Our goal is to find, among 9 crystals that contain rhenium, a crystal with a formation energy of 0.282 eV/atom, to within 0.030 eV/atom. The formation energy is calculated with rVV10 in the unnamed code, one candidate at a time.

For every candidate we already know the mean atomic mass, listed below.

```
candidate    structure  mean atomic mass (u)
ReMo3Se2S6          Cm                  68.7
Re4Te5S3          P3m1                 123.3
Ti3ReTeS7         P3m1                  56.8
Re4Te3Se3S2       P3m1                 119.1
ReTe2         P6_3/mmc                 147.1
ReWS4            P-6m2                  83.0
Re2TeSe2S         P3m1                 115.0
ReMo3Te8          Pmm2                 124.6
Re3WTe6Se2        P3m1                 138.8
```

To choose the next candidate, we lean on earlier results for crystals that contain rhenium, which show that those with a higher mean atomic mass mostly have a higher formation energy.

Starting with ReMo3Se2S6, the formation energy is −0.726 eV/atom. As the result falls short of the target, Re3WTe6Se2, with a higher mean atomic mass of 138.8 u, is calculated next and gives 0.143 eV/atom. With the value below the target, ReTe2 is tried next for its higher mean atomic mass of 147.1 u. The result is 0.265 eV/atom. That matches the target of 0.282 eV/atom, and we can stop after three runs.